## Search over the shear strain ε_xz for a target shortest interatomic distance of ZnGeAs2 (chalcopyrite)

The question addressed here was at which shear strain ε_xz the shortest interatomic distance of ZnGeAs2 (chalcopyrite) would equal 2.433 Å to within 0.001 Å. It was answered with PBEsol calculations in the unnamed plane-wave code. The grid of settings comprised 0, +0.4, +0.8, +1.2, +1.6 and +2 % only.

Starting at 0 %, we obtained 2.436 Å. A value that was too high came from the first run, which used an extreme setting. The remaining settings all lay on one side, so +1.2 % was taken next, with a result of 2.428 Å. From the last two points, a linear estimate put the target at roughly +0.45 %. The closest setting, +0.4 %, was used next and gave 2.433 Å. With this result inside the tolerance, the search ended.